The task was to find a crystal with a surface energy of 0.323 J/m², within 0.030 J/m², among 12 films with (11-20) faces that contain bismuth. Calculations used PBE in the unnamed plane-wave code, one crystal after another.

Earlier work had computed the mean nearest-neighbour distance for all candidates. The values follow.

| candidate | crystal structure | film | mean nearest-neighbour distance (Å) |
|---|---|---|---|
| LuScPt2Bi2(11-20) | R3m | 9.3 Å | 2.76 |
| KBiS2(11-20) | R-3m | 10.4 Å | 2.84 |
| AlBiO3(11-20) | R3c | 10.8 Å | 1.94 |
| RuBiO3(11-20) | R3c | 5.8 Å | 2.00 |
| InBi(11-20) | NiAs type | 6.5 Å | 3.00 |
| CuBi(11-20) | NiAs type | 8.8 Å | 2.66 |
| Al2BiAs(11-20) | P3m1 | 6.4 Å | 2.54 |
| Li2NbBiO6(11-20) | R-3 | 10.5 Å | 1.96 |
| Al4BiSbAs2(11-20) | R3m | 6.4 Å | 2.54 |
| Bi(11-20) | R-3m | 9.2 Å | 3.07 |
| AlInBiAs(11-20) | R3m | 11.2 Å | 2.59 |
| ZnSiBi2(11-20) | R3m | 4.5 Å | 2.64 |

We relied on a trend seen in films with (11-20) faces that contain bismuth. Where the mean nearest-neighbour distance was larger, the surface energy was mostly lower. The next candidate was picked on that basis. First came KBiS2(11-20). Its surface energy was 0.417 J/m². The result was above the target. We chose InBi(11-20), whose mean nearest-neighbour distance was larger at 3.00 Å. It gave 0.310 J/m². With 0.310 J/m², InBi(11-20) was close enough to 0.323 J/m². The search used two runs.